### Searching crystals of space group Pm-3m that contain phosphorus for a given longitudinal speed of sound

The question is which of 15 crystals of space group Pm-3m that contain phosphorus reaches a longitudinal speed of sound of 4.34 km/s, give or take 0.10 km/s. Each candidate gets its own PET-OMAD-S calculation in UPET. For guidance, this is the known mean atomic mass of each candidate:

| candidate | mean atomic mass (u) |
|---|---|
| Al4PN3 | 22.62 |
| Sc4SbP3 | 49.31 |
| Sc4AsP3 | 43.46 |
| Lu3ZrP4 | 92.50 |
| La4As3P | 101.42 |
| Y4AsP3 | 65.43 |
| Sc4As3P | 54.45 |
| Y4P3S | 60.08 |
| Y4Sb3P | 93.98 |
| La4PS3 | 85.35 |
| Zr4PN3 | 54.74 |
| Y4PS3 | 60.35 |
| La3ScP4 | 73.20 |
| La4PSe3 | 102.94 |
| La4P3Se | 90.94 |

Earlier results for crystals of space group Pm-3m that contain phosphorus show that those with a higher mean atomic mass mostly have a lower longitudinal speed of sound. We can use that to guide the choice.

The first candidate is Y4P3S, which gives 6.15 km/s. The value being too high, the search turns to La4PS3, which has a higher mean atomic mass (85.35 u). Its calculated value is 4.90 km/s. From a straight line through the last two results, the target sits at about 96.67 u in mean atomic mass. Nearest of the remaining candidates is Y4Sb3P (93.98 u), which gives 4.49 km/s. Fitting a straight line through the last two results, we'd want a mean atomic mass of roughly 97.14 u. La4As3P comes closest among the rest at 101.42 u. It gives 4.25 km/s. That's within the tolerance of the target, so we have found our crystal.